Here we search among 9 crystals that contain gallium for one with a Young's modulus of 246 GPa, within 10 GPa. Each candidate is calculated in turn with SevenNet-l3i5+D3(BJ) in SevenNet.

From earlier calculations, the formation energy of each candidate is already known, and the table below lists these values.

```
candidate    structure  formation energy (eV/atom)
Sc5GaN6           P2/m                     -1.7845
GaIn7Se8            Cm                     -0.4880
Al2GaB3N6           Cm                     -0.8690
ScZn3GaO6          R3m                     -1.9396
Sc8AlGaN10        R-3m                     -1.8290
GaIn5Sb3As3         Cm                     -0.1142
ScAl2GaO6        P-3m1                     -2.8988
AlGaIn2O6        P-6m2                     -2.0730
Ga3SbO6             R3                     -1.6532
```

Among crystals that contain gallium, a higher formation energy has mostly gone together with a lower Young's modulus in earlier results. This helps us decide which candidate to try.

1. The first candidate is GaIn7Se8, and its Young's modulus comes out as 31 GPa.
2. Since this falls short, the next candidate should have a lower formation energy. We take AlGaIn2O6, with -2.0730 eV/atom, and get 203 GPa.
3. The result is below the target, so we pick a crystal with a lower formation energy. ScAl2GaO6, at -2.8988 eV/atom, gives 250 GPa.

With this result inside the tolerance, the search has found its crystal after three runs.